Finding the pressure that gives AlB3N4 (Pmm2) the wanted band gap

Here we search for the pressure that gives AlB3N4 (Pmm2) a band gap of 2.32 eV, within 0.02 eV. Each run is a calculation with PBE+D3(BJ) in GPAW 26.7.0. Only the settings 0, 1.5, 3 and 4.5 GPa can be used for the runs, so we have to pick from this list.

We start at 0 GPa and get 2.44 eV.

Here is what we know so far: the first run used the end of the range, and its value is too high. The remaining settings all lie on one side of it. Trying 1.5 GPa next, we get 2.32 eV.

That meets the target: at 1.5 GPa, the value is 2.32 eV. We needed two runs to get here.